Setting the density of BaSrZr2O6 (Amm2) by means of biaxial strain in the (010) plane

Runs with PET-OMat-S in UPET 0.3.1 are used to find the biaxial strain in the (010) plane at which BaSrZr2O6 (Amm2) reaches a density of 5.732 g/cm³. A deviation of up to 0.020 g/cm³ is accepted. Calculations are available only at -3, -1.5, 0, +1.5 and +3 %.

At 0 %, the first run gives 5.622 g/cm³. A result that is too low calls for a change of setting. The change is chosen because stretching a crystal usually lowers its density. -3 % is taken next. It yields 5.850 g/cm³. A linear estimate from the last two runs puts the target near -1.4 %. The closest setting that can be used is -1.5 %. The run there gives 5.734 g/cm³. This value is close enough to the target. The search is complete.